**Which of the crystals that contain lead has the wanted elastic constant C13**

Target: an elastic constant C13 of 122 GPa, within 4 GPa, among 10 crystals that contain lead. Candidates are computed in turn with LDA in the unnamed code. The table lists the mean nearest-neighbour distance of each candidate, as known from earlier calculations.

| candidate | structure | mean nearest-neighbour distance (Å) |
|---|---|---|
| NbPbS2 | P6_3/mmc | 2.551 |
| CaTi2PbO6 | P4/mmm | 2.067 |
| MoPb2 | P6_222 | 2.929 |
| CaSn2PbO6 | P4/mmm | 2.161 |
| SrSn2PbO6 | P4/mmm | 2.177 |
| Mn3Ge2Pb | P6/mmm | 2.472 |
| TiRuPb2O6 | P4/mmm | 2.090 |
| Ag2GePbO4 | P-3m1 | 2.068 |
| Si2Pb3C | I-4m2 | 2.495 |
| TaPbS2 | P6_3/mmc | 2.552 |

For crystals that contain lead, earlier results suggest that the elastic constant C13 is mostly lower where the mean nearest-neighbour distance is larger, so the choice follows the mean nearest-neighbour distance. First up is TaPbS2, at 28 GPa. Since the result falls short of the target, the next candidate is chosen with a smaller mean nearest-neighbour distance. This is Ag2GePbO4, with a mean nearest-neighbour distance of 2.068 Å, and its calculation yields 107 GPa. To go up, the next choice is CaTi2PbO6, whose mean nearest-neighbour distance of 2.067 Å is smaller. It gives 121 GPa. This crystal fits the target, so the search stops here.